## Determination of the biaxial strain in the (0001) plane at which Cu3TeS3Cl (R3m) attains a specified density

A value of the biaxial strain in the (0001) plane is sought for which Cu3TeS3Cl (R3m) has a density of 4.50 g/cm³, within 0.01 g/cm³. The density is calculated with PBE using VASP 6.6.1. Calculations are available only at the settings -1.6, -0.8, 0, +0.8 and +1.6 %.

Starting at 0 %, the calculation yields 4.53 g/cm³. The current value being too high, the next setting is taken on the side indicated by the fact that stretching a crystal usually lowers its density. At +0.8 %, 4.48 g/cm³ is found. Between the neighbouring settings 0 % and +0.8 % no further setting is available, and the target of 4.50 g/cm³ falls between their results. Neither result is within the tolerance. The best approximation is 4.48 g/cm³, obtained at +0.8 %. By interpolation along a straight line, the target would be reached at about +0.48 %.